**How the share of Al replaced by Li is chosen to give Al2Cu (I4/mcm) a wanted lattice parameter c**

For Al2Cu (I4/mcm), a lattice parameter c of 4.8733 Å is wanted, with a tolerance of 0.0080 Å. The share of Al replaced by Li is changed from run to run, and the lattice parameter c is calculated each time with PET-MAD-S 1.6 in UPET. Runs are restricted to a fixed set of settings, namely 0, 3.12, 6.25 and 25 %.

At 3.12 %, the first run gives 4.8424 Å. Here the result lies too low. To find out which way to go, a second run is needed, and it is made at 0 %. A value of 4.8397 Å is obtained. Since the last step went the wrong way, a setting on the other side is tried next: 6.25 %. This gives 4.8500 Å. From the last two runs, a straight line gives about 20.4 % for the target. The closest available setting, 25 %, is chosen, and 4.8913 Å is found. No available setting gives a result within the tolerance. The target, 4.8733 Å, falls between the results of 6.25 % and 25 %, which are adjacent settings. Of these, 25 % comes closest, with 4.8913 Å. If a straight line is drawn between the two results, it meets the target at roughly 16.8 %.